Films that contain titanium: which one has the wanted density of states near the Fermi level

We look for a density of states near the Fermi level of 1.079 states/eV per atom, within 0.020 states/eV per atom, among 14 films that contain titanium. One crystal is calculated at a time. The method is PBEsol, and the program is SIESTA 5.4.2.

The following values of the mean nearest-neighbour distance were calculated earlier. There is one per candidate.

| candidate | crystal structure | film | mean nearest-neighbour distance (Å) |
|---|---|---|---|
| Ti2InN3(10-10) | P-3m1 | 8.0 Å | 1.940 |
| ZrTiSi2(100) | Pmn2_1 | 7.4 Å | 2.497 |
| TiCuSb(11-20) | P6_3/mmc | 9.0 Å | 2.655 |
| LiTiO2(110) | P4/mmm | 6.3 Å | 1.970 |
| TiBeB(11-20) | P-6m2 | 6.6 Å | 2.005 |
| TiVSi4(010) | Amm2 | 7.0 Å | 2.452 |
| TiTaNi2Si4(001) | – | 10 Å, Ta at the surface | 2.354 |
| TiWN2(10-10) | P-3m1 | 7.4 Å | 2.076 |
| TiNiSi2(001) | Pmmn | 9.7 Å | 2.355 |
| TiCu(100) | P4/nmm | 9.4 Å | 2.534 |
| TiSi(010) | Cmmm | 6.2 Å | 2.624 |
| ZrTiN2(110) | P4/mmm | 6.7 Å | 2.139 |
| TiSi2(001) | Cmcm | 8.9 Å | 2.476 |
| ZrTiSiGe(100) | P2_1/m | 9.7 Å | 2.569 |

Among films that contain titanium, a larger mean nearest-neighbour distance usually goes with a higher density of states near the Fermi level. The search uses this to pick the next candidate.

The first crystal tried is TiBeB(11-20), with a density of states near the Fermi level of 0.796 states/eV per atom. This is too low. So a crystal with a larger mean nearest-neighbour distance is next: TiNiSi2(001), with 2.355 Å. It gives 0.659 states/eV per atom. TiNiSi2(001) did not follow the tendency. Its result is further from the target. The mean nearest-neighbour distance is not the whole story, and the search goes on. Since the value was too low, I went for TiCuSb(11-20), with a larger mean nearest-neighbour distance of 2.655 Å. It came out at 1.073 states/eV per atom. This crystal meets the target. No further candidates were checked.